Which of the crystals that contain gallium has the wanted minimum direct gap

Among 11 crystals that contain gallium, find one with a minimum direct gap of 0.738 eV to within 0.080 eV. Each candidate needs its own WC calculation in Quantum ESPRESSO. The calculations used structures already relaxed with a different method, PBE. The known values of mean atomic mass for the candidates are as follows.

```
candidate      structure  mean atomic mass (u)
LiGaS2             I-42d                  35.2
LuGa3O6               R3                  48.0
LuAlGaInO6            Cm                  48.2
Ga2InBiO6             R3                  55.9
GaInN2            P4/nmm                  53.1
Ga3AlN4            Pm-3m                  36.5
GaN          zinc blende                  41.9
Ga2InBN4              Pm                  40.1
ScGa2InO6             R3                  39.5
Al5GaSb2As4           P1                  62.3
AlGaBN3             P3m1                  24.9
```

We use a rule from earlier results for crystals that contain gallium. A higher mean atomic mass usually comes with a smaller minimum direct gap. This guides the choice.

The first candidate is Ga2InBiO6. Its minimum direct gap comes out at 2.411 eV.

Too high. The next candidate should have a higher mean atomic mass. We take Al5GaSb2As4 (62.3 u), which gives 0.737 eV.

This crystal meets the target of 0.738 eV. The search is complete.